The question is which of 13 crystals of four elements has a Fermi velocity of 9.41 ×10⁵ m/s, within 0.30 ×10⁵ m/s. The Fermi velocity is calculated for one candidate at a time with PBE in VASP.

For each candidate, mean nearest-neighbour distance is already known from earlier calculations and is listed here:

```
candidate,mean nearest-neighbour distance (Å)
MnNiPdGe (F-43m),2.61
MnZnTeSe (P3m1),2.76
AlCdCoRu (P4mm),2.58
CuAgIrMo (P3m1),2.70
LuYBiSb (R3m),3.08
LiInBiCl (P-6m2),2.97
CdHgAsCl (P3m1),2.64
MnCoCuPd (Pmm2),2.54
InAuPtSn (P3m1),2.77
TaWCO (P3m1),2.05
TiTaCuRu (P4mm),2.66
NaInPCl (P-6m2),2.58
AlSnAsSe (P4/mmm),2.83
```

Earlier results for crystals of four elements indicate that those with a larger mean nearest-neighbour distance mostly have a higher Fermi velocity, and the choice was guided by this.

The first candidate is TaWCO, for which a Fermi velocity of 1.98 ×10⁵ m/s is obtained. To bring the result up, InAuPtSn was tried, having a larger mean nearest-neighbour distance of 2.77 Å. It gives 8.35 ×10⁵ m/s. The linear estimate based on the last two points gives a mean nearest-neighbour distance of about 2.89 Å. Among the candidates not yet calculated, AlSnAsSe is closest at 2.83 Å. It gives 9.43 ×10⁵ m/s. The search therefore stops here, since this is the crystal that was sought.